The task is to find the strain along [0001] under uniaxial stress at which the volume per atom of Al4CoNiRu2 (R-3m) reaches 12.854 Å³, within 0.010 Å³. Calculations with PBE in VASP answer this. Calculations are available only at 0, +1.2, +2.4 and +3.6 %.

Run 1 is at 0 % and gives 12.693 Å³. A result that is too low calls for a change of setting. The change is chosen because stretching a crystal usually gives it more volume. +2.4 % is taken next. It yields 12.855 Å³. The target of 12.854 Å³ is reached within the tolerance. The search ends after two runs.